Determining the biaxial strain in the (100) plane needed for a given band gap of MgHgF4 (Cmmm)

This section shows how the biaxial strain in the (100) plane needed for a band gap of 1.98 eV in MgHgF4 (Cmmm) can be found by calculation. We accept a deviation of 0.01 eV and use WC in FLEUR. These calculations start from crystal structures that had been relaxed with PBE. Only the settings -1.6, -0.8, 0, +0.8 and +1.6 % are available for the calculations.

A first calculation is made at −1.6 %. The result is 2.10 eV. Since the first run sat at the edge of the available settings and its value was too high, the remaining settings all lie on one side. Of these, 0 % is tried next and gives 2.02 eV. If we draw a straight line through the last two runs, it meets the target at roughly +0.80 %. We therefore take the nearest available setting, +0.8 %, and obtain 1.98 eV. At +0.8 % we obtain 1.98 eV, which is within the tolerance. The search is complete after three runs.